# Crystals of space group P3m1: screening for a given minimum direct gap

Among 9 crystals of space group P3m1, I wanted one with a minimum direct gap of 2.105 eV, to within 0.060 eV. The minimum direct gap was calculated with r2SCAN in VASP for one candidate at a time.

The formation energy of each candidate is already known from earlier calculations, and I list it in the table below.

\begin{tabular}{lr}
\hline
candidate & formation energy (eV/atom) \\
\hline
CdPbS2 & -0.5949 \\
HgPbS2 & -0.3008 \\
BaMg2AsP & -1.1395 \\
ZnPbS2 & -0.6552 \\
Al5In3N8 & -0.9794 \\
Mg3TeSe2 & -1.3080 \\
AlGaSbP & -0.2975 \\
MgCd2Hg3S6 & -0.6325 \\
Cd6SeS5 & -0.7863 \\
\hline
\end{tabular}

In earlier results for crystals of space group P3m1, the minimum direct gap is mostly smaller when the formation energy is higher. This trend guides the choice. I started with MgCd2Hg3S6, which gives 0.586 eV. That is too low, so next is a crystal with a lower formation energy: Mg3TeSe2, with -1.3080 eV/atom. It gives 2.256 eV. Linear estimate: formation energy of about -1.2469 eV/atom. Nearest candidate left: BaMg2AsP (-1.1395 eV/atom), result 2.082 eV. That is close enough to 2.105 eV, so the search ends with this crystal.